Using PET-OMAD-S in UPET 0.3.1, we search for the pressure that gives NbC (rock salt) a Young's modulus of 370 GPa, within a tolerance of 2 GPa. Calculations can be done at 0, 2.5, 5 and 7.5 GPa and at no other settings.

We start at 2.5 GPa and get 355 GPa.
This lies below the target. To see which way the value moves, we run at 0 GPa as well and get 344 GPa.
The last two runs, joined by a straight line, point to roughly 5.9 GPa. We take 5 GPa, the nearest option, which gives 369 GPa.
That is within the tolerance, so the search ends here after three runs.